Which of 12 crystals that contain gallium has a Young's modulus of 59.86 GPa, within 4.00 GPa? The Young's modulus is calculated for one candidate at a time with MACE-MPA-0 in MACE 0.3.16.

Earlier calculations provide the mean nearest-neighbour distance for all candidates, shown in the table.

```
candidate            mean nearest-neighbour distance (Å)
BaAlGaTe4 (I222)                                  2.8030
Ga2CO (P3m1)                                      1.9782
LiGa2Cd (P2/m)                                    2.8266
AlGa2As3 (Imm2)                                   2.4766
GaIn3SbN3 (Pmm2)                                  2.2029
Ga6SbAs2P3 (Pm)                                   2.4219
GaCd2AgSe2S2 (Fmm2)                               2.4611
Ga3As2P (Imm2)                                    2.4152
AlGaB2O6 (R32)                                    1.5056
GaAlSb2 (F-43m)                                   2.6858
Al4Ga2As5P (Cm)                                   2.4504
Ga6Sb5As (P3m1)                                   2.6334
```

For crystals that contain gallium, earlier results suggest that the Young's modulus is mostly lower where the mean nearest-neighbour distance is larger. The choice of candidates follows this trend.

1. First, AlGaB2O6 is calculated. Its Young's modulus is 281.80 GPa.
2. Since the value is too high, the search turns to a larger mean nearest-neighbour distance, choosing GaAlSb2 (2.6858 Å). It gives 66.13 GPa.
3. A linear estimate places the target at a mean nearest-neighbour distance of about 2.7201 Å. The nearest candidate still available is BaAlGaTe4, with 2.8030 Å, and its result is 32.65 GPa.

The search ended without a match. Judging by the results so far and the rule that guided the search, the wanted crystal should have a mean nearest-neighbour distance between 2.6858 Å and 2.8030 Å, but none of the untried candidates falls in that range. The closest result was that of GaAlSb2, at 66.13 GPa.